We looked for the biaxial strain in the (010) plane that brings the band gap of Ga2B3N5 (Cm) to 2.97 eV, with a tolerance of 0.02 eV, using PBEsol in SIESTA. We did not relax the structures in this step. They had already been relaxed with HSE06. Our choice was restricted to the settings we could actually run, which were -1.5, -0.75, 0, +0.75 and +1.5 %.

We started at 0 % and got 2.94 eV. That falls short of the target. To find out which direction helps, we made a second run at +0.75 % and got 2.84 eV.

The direction was wrong. On the other side, at -0.75 %, the result is 3.03 eV. The target of 2.97 eV lies between the results for -0.75 % and 0 %, which are neighbouring settings, but neither result is within the tolerance. The closest one is 0 % with 2.94 eV. A straight line between the two results would reach the target at about -0.25 %.